# On the biaxial strain in the (0001) plane at which Mo2Te3Se (P3m1) attains a prescribed mean nearest-neighbour distance

At what biaxial strain in the (0001) plane does the mean nearest-neighbour distance of Mo2Te3Se (P3m1) come to 2.6658 Å, within a tolerance of 0.0007 Å? This is settled by calculations at the rev-vdW-DF2 level in Quantum ESPRESSO. Calculations are, however, available only at -1, -0.5, 0, +0.5 and +1 %, so the answer must be drawn from these settings alone.

The first run, at 0 %, gives 2.6688 Å.

Because stretching a crystal usually moves its atoms apart, a value that is too high indicates which side of the range to explore. The next run, at -0.5 %, yields 2.6654 Å.

The target of 2.6658 Å is thereby met to within the tolerance, and the search stops here.

Interpolation indicates that exactly 2.6658 Å lies at about -0.441 %.